The question was which of 8 lithium-doped crystals that contain nickel has a change in volume per atom of 0.51 %, within 0.09 %. The change in volume per atom was calculated with MACE-MPA-0 in MACE 0.3.16, for one candidate at a time.

Earlier calculations have already provided the distance to the site's neighbours of every candidate. These values are listed here:

| candidate | crystal structure | defect | mean distance to neighbours (Å) |
|---|---|---|---|
| Co2NiSi6 | P-3m1 | Li-doped, cell of 36 atoms | 2.3468 |
| ZrTiNi2O6 | R3 | Li-doped, cell of 40 atoms | 2.2123 |
| GeNi2O4 | spinel | Li-doped, cell of 28 atoms | 2.0934 |
| GaNi | CsCl type | Li-doped, cell of 32 atoms | 2.5633 |
| Al4NiPt3 | R3 | Li-doped, cell of 32 atoms | 2.6700 |
| Ni2AgSn | Heusler | Li-doped, cell of 32 atoms | 2.6948 |
| MnFe2NiB2 | Fmm2 | Li-doped, cell of 36 atoms | 2.5001 |
| Ga2NiO4 | R3m | Li-doped, cell of 28 atoms | 1.9635 |

For lithium-doped crystals that contain nickel, a larger distance to the site's neighbours has been found in earlier results to go mostly with a larger change in volume per atom. The choice was guided by this.

A value of 0.10 % was obtained for Li-doped ZrTiNi2O6, the first candidate.

Too low, so the search moved to a larger distance to the site's neighbours, choosing Li-doped MnFe2NiB2 at 2.5001 Å. It gave 0.16 %.

To bring the result up, Li-doped GaNi was taken next, as its distance to the site's neighbours of 2.5633 Å is larger. It gave 0.49 %.

With this value the target of 0.51 % is reached within the tolerance, and this crystal was taken as the answer after three runs.